Finding the biaxial strain in the (001) plane that gives NiSi3P4 (I-42m) a chosen density

The aim here is to find the biaxial strain in the (001) plane at which NiSi3P4 (I-42m) has a density of 3.263 g/cm³, within 0.008 g/cm³. The density was calculated with PBEsol in Quantum ESPRESSO 7.5. Runs could be performed only at -4.5, -3, -1.5 and 0 %.

The search begins at 0 %, with a result of 3.212 g/cm³. At this point the value is too low. It is known that stretching a crystal usually lowers its density. Following this, we chose −1.5 %, which gives 3.265 g/cm³. That result lies within the tolerance, so the search stops after two runs.